Which of the crystals of 5 elements has the effective electron mass we want?

The question is which of 12 crystals of 5 elements has an effective electron mass of 0.74 mₑ, to within 0.03 mₑ. To answer it, we calculate the effective electron mass candidate by candidate, using PBE in VASP.

The table below lists the band gap for each candidate, taken from earlier calculations.

```
candidate,band gap (eV)
Al2GaIn3As4P2 (C2),0.54
NaLiTaNbSe6 (R3),0.59
ScAl3Ga2B2N8 (Cm),3.10
Lu2AlGaIn2N6 (Pm),1.35
RbHf2AlSO5 (Pmmm),1.92
Mg2Zn3Cd2HgTe8 (Cm),0.82
Mg2ZnCd4HgTe8 (Imm2),0.61
CaZrHfPbO6 (F-43m),3.04
ZrSi2SnSO7 (Cm),1.67
Ba2Hf4SnPbO12 (Pmm2),3.30
KMg3ZnAsO3 (Amm2),0.85
Al8In2SbAs4P5 (Cm),0.85
```

We can use a trend seen in earlier results for crystals of 5 elements. Those with a larger band gap mostly have a larger effective electron mass, which tells us where to look. We start with NaLiTaNbSe6. Its effective electron mass comes out as 0.42 mₑ. Too low. So we look for a larger band gap and choose ZrSi2SnSO7, at 1.67 eV. Its result is 0.54 mₑ. We are below the target, which points to a larger band gap. The next candidate is RbHf2AlSO5, with a band gap of 1.92 eV, and it gives 0.47 mₑ. The value for RbHf2AlSO5 went the wrong way, even though its band gap suggested otherwise. So the band gap is not all that counts, and we continue. To bring the value up, we go to a crystal with a larger band gap: ScAl3Ga2B2N8, at 3.10 eV. This gives 0.76 mₑ. This crystal meets the target of 0.74 mₑ, so no more candidates need to be checked. In total the search took four runs.